## Finding one of the crystals of four elements with the wanted transverse speed of sound

The question for this part of the work was which of 12 crystals of four elements reaches a transverse speed of sound of 2.714 km/s, within 0.100 km/s. We answered it with PET-OMAD-S calculations in UPET, one candidate after another.

Earlier calculations have already given the volume per atom for every candidate, and these values are collected in the following table.

```
candidate    structure  volume per atom (Å³)
Sc6AlGaN8           C2                  10.6
HfTi2TaSi8          Pm                  14.6
Sc2AlInN4       P4/mmm                  11.0
LaSc6GaN8         C2/m                  11.9
Nb2Ru3MoSi3       Amm2                  14.2
Sc4AlInN6           Cm                  10.9
TiGeSnC           P3m1                  18.2
Al2Ga2SbAs3      P-4m2                  24.3
Zr5Hf3C2N6          Pm                  11.9
Ga3In2Sb3N8         Pm                  14.8
Al2BAsP2         I-4m2                  17.9
Al2InAs2N        I-4m2                  19.1
```

For crystals of four elements, previous results indicate that the transverse speed of sound tends to be lower where the volume per atom is larger, and the choice of the next candidate followed this trend. A first calculation, for Nb2Ru3MoSi3, yielded a transverse speed of sound of 3.527 km/s. With the value above the target, we moved to Al2BAsP2, whose volume per atom of 17.9 Å³ is larger, and found 3.938 km/s. The value for Al2BAsP2 went the wrong way, contrary to the rule we had assumed, so other influences besides the volume per atom must play a part. We kept searching. With the value above the target, we moved to Al2Ga2SbAs3, whose volume per atom of 24.3 Å³ is larger, and found 2.688 km/s. The search therefore stopped with this crystal as the one being looked for.